Using PBE in VASP, we looked for the biaxial strain in the (10-10) plane at which the strain normal to the plane of AlSb (wurtzite) comes to -1.10 %, allowing a deviation of 0.10 %. Calculations are available only at -2, -1, +1 and +2 %, so the answer is limited to these settings.

Starting at -2 %, we obtain 1.30 %. It is known that a crystal that is stretched in a plane usually gets thinner across it. As the value so far is too high, the search turned to -1 %, where the result was 0.64 %. A linear estimate from the last two runs points to about +1.6 %. We used +2 %, as near to this as possible, and found -1.16 %. The target, -1.10 %, is thus reached within the tolerance after three runs, and the search ends.